## Density across crystals that contain indium

Goal: find, among 12 crystals that contain indium, a crystal whose density is 8.339 g/cm³ within 0.200 g/cm³. Calculations use revPBE in Quantum ESPRESSO, one candidate at a time.

The mean atomic mass of each candidate is already known and is listed below.

```
candidate    structure  mean atomic mass (u)
AlGa2InP4        P-42m                  50.6
AlInO3             R32                  38.0
VInO4             Cmmm                  38.3
ScGa2InO6           Cm                  39.5
LiInS2           I-42d                  46.5
InPt3       Cu3Au type                 175.0
InSb          wurtzite                 118.3
InP           wurtzite                  72.9
LiInTe2          I-42d                  94.2
InAs       zinc blende                  94.9
In2Tl           P6/mmm                 144.7
LiInSe2          I-42d                  69.9
```

Guiding the choice: in earlier results for crystals that contain indium, those with a higher mean atomic mass mostly had a higher density.

A first calculation on InAs returns 5.202 g/cm³. The result lies below the target, so the search moves to a higher mean atomic mass. In2Tl, at 144.7 u, gives 8.008 g/cm³. Since this falls short, a candidate with a higher mean atomic mass is chosen: InPt3 (175.0 u), which returns 17.335 g/cm³. Ending the search at this point. The runs made so far, read together with the search rule, place the mean atomic mass of the wanted crystal between 144.7 u and 175.0 u. No candidate left untried has a mean atomic mass in that interval. The nearest we came was In2Tl's value of 8.008 g/cm³.